This search covers 15 point defects in crystals that contain germanium. We seek a substitution energy of -0.8 eV within 0.1 eV. Each candidate is calculated in turn with PET-OMAD-S in UPET.

The table lists the change in volume per atom of each candidate, taken from earlier calculations.

```
candidate   crystal structure                                                               defect  change in volume (%)
Si5Ge3                   Pmm2  Bi-doped, +1.5% biaxial strain in the (001) plane, cell of 32 atoms                 1.466
Ta6GeSn                  Pm-3                                           As-doped, cell of 32 atoms                -0.086
SiGe7                    P3m1                                           Bi-doped, cell of 32 atoms                 3.054
NiPt3Si3Ge                 Pm                                           In-doped, cell of 32 atoms                 1.806
Si3GeC4                  P3m1                                            N-doped, cell of 32 atoms                -0.547
Si2Ge2SnC                  Cm                                           Al-doped, cell of 36 atoms                -1.564
Ge3Sn                    Fmm2                                           As-doped, cell of 32 atoms                -0.830
WSiGe                      Cm                                           Al-doped, cell of 45 atoms                -0.082
Si3Ge6Sn                  R3m                                           Ga-doped, cell of 30 atoms                -0.105
YAl2Ge2                 P-3m1                                           Sb-doped, cell of 30 atoms                 2.008
PdPtSiGe               P2_1/m                                           Ga-doped, cell of 32 atoms                -0.250
Si4Ge3Sn                  R3m                                           Mg-doped, cell of 32 atoms                -0.556
SiGe                       Cm  Bi-doped, −1% biaxial strain in the (10-10) plane, cell of 54 atoms                 0.808
Si7Ge3Sn2                P3m1                                           Bi-doped, cell of 36 atoms                 0.698
Ge3N4                   Fd-3m                                           Se-doped, cell of 28 atoms                 6.017
```

Earlier results for point defects in crystals that contain germanium show that a larger change in volume per atom mostly goes with a higher substitution energy. This guides the choice.

For Se-doped Ge3N4, the first candidate, the substitution energy is 3.4 eV. Since the value is too high, we try As-doped Ge3Sn. Its change in volume per atom of -0.830 % is smaller. The result is 0.2 eV. Too high, so a crystal with a smaller change in volume per atom is tried: Al-doped Si2Ge2SnC, at -1.564 %, which gives -0.8 eV. The tolerance is met. The search is complete after three runs.